The aim is to find the biaxial strain in the (010) plane that brings the minimum direct gap of ScNbPb2O6 (Pmm2) to 2.38 eV, to within 0.01 eV. Calculations use PBEsol in VASP 6.6.1. The available settings are -3, -2, -1 and 0 %, and runs are limited to these.

The first run, at 0 %, gives 2.33 eV. Starting from an extreme setting left just one direction open once the first value proved too low. Next in line is -2 %, which yields 2.39 eV. This lies within the tolerance of the target, so the search ends after two runs. Between the runs, an interpolation puts exactly 2.38 eV at about -1.67 %.